## Finding the right biaxial strain in the (100) plane for a target density in CuAuPdSn (Pmm2)

My question here is simple: what biaxial strain in the (100) plane brings the density of CuAuPdSn (Pmm2) to 12.19 g/cm³, give or take 0.02 g/cm³? To find out, I ran MACE-MPA-0 calculations in MACE. The settings available to me were limited to -3.6, -2.4, -1.2 and 0 %.

I started at 0 % and got 11.96 g/cm³.

So far the value was too low. It is well established that stretching a crystal usually lowers its density, so the next setting to try was −2.4 %, and it gave 12.19 g/cm³. So −2.4 % does it, giving 12.19 g/cm³. The search needed two runs.